Finding the pressure that gives SiO2 (Pa-3) a chosen minimum direct gap

I tried to determine the pressure at which SiO2 (Pa-3) reaches a minimum direct gap of 5.654 eV, allowing a deviation of 0.010 eV. All runs were done with r2SCAN in the unnamed plane-wave code. I could only run the calculations at 0, 1.5, 3 and 6 GPa.

I started at 0 GPa and got 5.374 eV. I began with the extreme setting, but the value it gave was too low. All remaining settings lay on one side of it. With 3 GPa I obtained 5.517 eV.

From a linear estimate based on the last two runs, the target should be at about 5.9 GPa. I ran the closest available setting, 6 GPa, and got 5.655 eV. Since this lies within the tolerance, I took it as the final result and stopped.

The table below lists all of my runs in the order I made them.

```
pressure (GPa),minimum direct gap (eV)
0,5.374
3,5.517
6,5.655
```